### Finding a crystal among crystals that contain tin that has the wanted shear modulus

The aim is to find, among 9 crystals that contain tin, one with a shear modulus of 40 GPa, within 1 GPa. We calculate the shear modulus for one candidate at a time with PET-OMat-S in UPET.

Earlier calculations give the mean nearest-neighbour distance of each candidate, listed below.

```
candidate	structure	mean nearest-neighbour distance (Å)
Ni4CuAgSn2	P4/mmm	2.6068
In4NiAuSn4	C2	2.7386
Co2CuAuSn2	P-3m1	2.6178
SnPb2S3	P-3m1	2.9630
CrCuSn2O6	R3	2.0491
LiMgPdSn	F-43m	2.8180
Co2CuAgSn4	P2/m	2.5992
CeCo2GeSn	I4mm	2.5288
Si14GeSn	Cm	2.3801
```

Since earlier results for crystals that contain tin show a larger mean nearest-neighbour distance mostly going with a lower shear modulus, the search follows that pattern when choosing candidates.

A first calculation for In4NiAuSn4 gives a shear modulus of 17 GPa.

Too low. We move to a smaller mean nearest-neighbour distance and try Si14GeSn (2.3801 Å), which gives 54 GPa.

Going by a linear estimate through the last two results, the target needs a mean nearest-neighbour distance of about 2.5157 Å. Next is CeCo2GeSn, closest at 2.5288 Å, which gives 39 GPa.

This crystal is the one we were after, and the search ends.